I look for the thickness of a film with (10-10) faces at which the density of states near the Fermi level of Ta2C (CdI2 type) comes to 0.96 states/eV per atom, within 0.01 states/eV per atom, using PBE in VASP. The available settings are 5.4, 8.1, 10.8 and 13.5 Å, and I have no runs between them.

Starting at 8.1 Å, I get 0.83 states/eV per atom.

As the value is too low and one run leaves the direction open, my second run is at 13.5 Å, with 0.66 states/eV per atom.

The direction was wrong. At 5.4 Å, on the other side, I get 0.96 states/eV per atom.

That is close enough to the target of 0.96 states/eV per atom, and the search ends here.

The following table gives every run from the steps above, listed in the order I ran them.

```
thickness (Å)  DOS within 0.2 eV of the Fermi level (states/eV per atom)
8.1                                                                 0.83
13.5                                                                0.66
5.4                                                                 0.96
```